Minimum direct gap among crystals that contain aluminium

For 12 crystals that contain aluminium, the minimum direct gap is calculated successively with mBJ in VASP until one is found with a value of 2.95 eV, within 0.10 eV. Prior to these calculations, the structures were relaxed with PBEsol. For all candidates, the mean atomic mass is available beforehand and appears in the table that follows.

```
candidate          mean atomic mass (u)
MgAl4HgO8 (F-43m)                  32.9
Al2InSbP2 (I-4m2)                  58.7
AlGa2P3 (I-4m2)                    43.2
Y2AlGaO6 (P-6m2)                   37.1
InAlN2 (I-42d)                     42.5
Al5As3P2 (R3m)                     42.2
Al2GaN3 (Immm)                     27.6
Na2AlCoO4 (C2/m)                   24.5
ScAlN2 (C2/m)                      25.0
AlCuSn2P4 (I-4)                    56.5
AlP (zinc blende)                  29.0
Sc2AlBiO6 (Cm)                     42.2
```

Among crystals that contain aluminium, previous calculations indicate that a higher mean atomic mass generally accompanies a smaller minimum direct gap. The search is directed accordingly.

The first candidate is AlGa2P3, and its minimum direct gap comes out at 2.59 eV. As the result is too low, Al5As3P2 is chosen next, its mean atomic mass of 42.2 u being lower. It produces 2.90 eV. The result matches the target of 2.95 eV, so this crystal is the one sought, found after two runs.